## Finding the biaxial strain in the (0001) plane at which MgCdS2 (R-3m) reaches a target strain normal to the plane

The strain normal to the plane of MgCdS2 (R-3m) depends on the biaxial strain in the (0001) plane. Runs with PET-OMat-S in UPET are used to find where it comes to 1.15 %, within 0.10 %. Runs can only be done at -1.5, -0.75, +0.75 and +1.5 %. Nothing in between is available.

The first run, at +1.5 %, gives −1.06 %. So far the result is too low. It is known that a crystal that is stretched in a plane usually gets thinner across it. This points to +0.75 % as the next setting, and it gives −0.54 %. The linear estimate from the last two runs puts the target near −1.69 %. We run at −1.5 %, the closest setting, and obtain 1.11 %. That is close enough to the target of 1.15 %, so the search stops here after three runs.